The goal is the share of La replaced by Y at which LaAlO3 (cubic perovskite) has a volume per atom of 10.308 Å³, to within 0.050 Å³. Each run uses MACE-MPA-0 in MACE. The choice of setting is limited to 0, 25, 50, 75 and 100 %.

A first calculation at 0 % gives 11.101 Å³. The result is too high, and the first run sat at the edge of the range. So only one direction is left. Running 25 % gives 10.902 Å³. A straight line through the last two runs reaches the target near 100 %. The nearest available setting is 100 %, which gives 10.225 Å³. Of the runs at 25 % and 100 %, one is above the target and one below. The next run, at 75 %, between the two, gives 10.461 Å³. The search ends without a match. The target, 10.308 Å³, lies between the results for 75 % and 100 %, and both miss the tolerance. Closest: 100 %, giving 10.225 Å³. Linear interpolation puts the target near 91 %.

All runs described above appear below, in order.

| share replaced (%) | volume per atom (Å³) |
|---|---|
| 0 | 11.101 |
| 25 | 10.902 |
| 100 | 10.225 |
| 75 | 10.461 |